## Pressure needed for W2Te3Se (P3m1) to reach a target mean nearest-neighbour distance

At which pressure does the mean nearest-neighbour distance of W2Te3Se (P3m1) come to 2.622 Å, within 0.001 Å? LDA calculations in GPAW were used to find out. No runs could be made outside the settings 0, 1.5, 3 and 4.5 GPa.

A first calculation at 0 GPa returned 2.634 Å. The last result was too high. The next setting, 1.5 GPa, was chosen on the side indicated by the fact that pressure usually brings the atoms closer together. It gave 2.628 Å. By linear estimate from the two latest runs, the target lay near 3.0 GPa. The next run used 3 GPa and gave 2.622 Å. This satisfied the target value, 2.622 Å, within the tolerance. The search was stopped after three runs.